**Search over share of Se replaced by Te for a chosen mean nearest-neighbour distance of Rb2Se (antifluorite)**

For Rb2Se (antifluorite), the share of Se replaced by Te is varied until the mean nearest-neighbour distance reaches 3.493 Å within 0.009 Å. Each run is a PBEsol calculation in VASP 6.6.1. Results are available for 0, 33.3, 66.7 and 100 %, and nowhere in between.

The first run, at 0 %, gives 3.445 Å. A first run at the edge of the range gave a value that was too low. Because settings remain on one side only, 33.3 % is tried next. It gives 3.471 Å. A linear estimate from the previous two runs gives about 61 %. Next comes 66.7 %, the nearest available setting, with 3.517 Å. Although the target of 3.493 Å lies between the results for 33.3 % and 66.7 %, no available setting reaches it within the tolerance. These two settings are neighbours. The closest result belongs to 33.3 %, at 3.471 Å, and interpolating linearly gives about 49 % for the target.